**Crystals of space group C2/m that contain germanium screened for a prescribed mean nearest-neighbour distance**

This section describes a search among 15 crystals of space group C2/m that contain germanium for a mean nearest-neighbour distance of 2.322 Å, with a tolerance of 0.030 Å. Calculations are performed with PBEsol in the unnamed plane-wave code, one candidate at a time. Known values of the mean atomic mass for the candidates are collected in the table below.

```
candidate     mean atomic mass (u)
GeSnO4                        42.6
Ni5Si3Ge2                     52.3
Pd5Si3Ge2                     76.2
Ti3GeO8                       28.7
Sr4GeSnO8                     47.8
Si3Ge2SnN8                    32.9
Al2Ga2GeO8                    30.3
CoGe                          65.8
Pt5Si3Ge2                    120.5
Ca6Ge2SO                      43.4
TiWGe                        101.4
Ti2SiGe                       49.1
Mg2Zn2SiGeS8                  38.3
ReGe2                        110.5
IrGe                         132.4
```

Candidates are selected using a trend found in earlier results for crystals of space group C2/m that contain germanium: those with a higher mean atomic mass mostly have a larger mean nearest-neighbour distance. As the first candidate, Si3Ge2SnN8 is calculated, and its mean nearest-neighbour distance comes out as 1.856 Å. This result is below the target, so a crystal with a higher mean atomic mass is taken next: TiWGe, whose mean atomic mass is 101.4 u. It gives 2.548 Å. A linear estimate from the last two results places the target near a mean atomic mass of 79.0 u. The closest remaining candidate is Pd5Si3Ge2, at 76.2 u, which yields 2.433 Å. Drawing a straight line through the last two points, the target should sit near a mean atomic mass of 51.9 u. Ni5Si3Ge2 is nearest among those left, with 52.3 u, and comes out at 2.335 Å. This is within the tolerance around the target of 2.322 Å, so this crystal is the one sought. The search is ended after four runs.